### Which of the crystals with the half-Heusler structure has the wanted effective hole mass

The aim is to find, among 9 crystals with the half-Heusler structure, one with an effective hole mass of 0.40 mₑ, within 0.02 mₑ. Candidates are calculated one by one with PBEsol in Quantum ESPRESSO.

Below is the minimum direct gap for each candidate, as found in earlier calculations.

| candidate | minimum direct gap (eV) |
|---|---|
| TaRuP | 1.575 |
| TaAlPt | 0.568 |
| ZrNiGe | 0.997 |
| NbRuBi | 1.480 |
| HfPdGe | 1.508 |
| ZrPtGe | 1.872 |
| NbRhSi | 0.769 |
| ZrPdGe | 1.230 |
| NbTlPt | 0.698 |

The choice is guided by earlier results for crystals with the half-Heusler structure: where the minimum direct gap is larger, the effective hole mass is mostly larger as well.

Starting with NbRuBi gives 0.65 mₑ.

Since the value is too high, NbRhSi is tried next for its smaller minimum direct gap of 0.769 eV. It gives 0.39 mₑ.

This crystal meets the target of 0.40 mₑ, and the search ends after two runs.